At which biaxial strain in the (110) plane does the density of YNi2B2C (I4/mmm) come to 6.220 g/cm³, within 0.020 g/cm³? Calculations with PBE in CP2K 2026.2 answer this. No values are stored for settings other than -1.5, 0, +1.5 and +3 %.

At 0 %, the starting run gives 6.104 g/cm³.

So far the result is too low, and stretching a crystal usually lowers its density. This points to -1.5 % as the next setting. It gives 6.225 g/cm³.

With the target of 6.220 g/cm³ met within the tolerance, the search ends.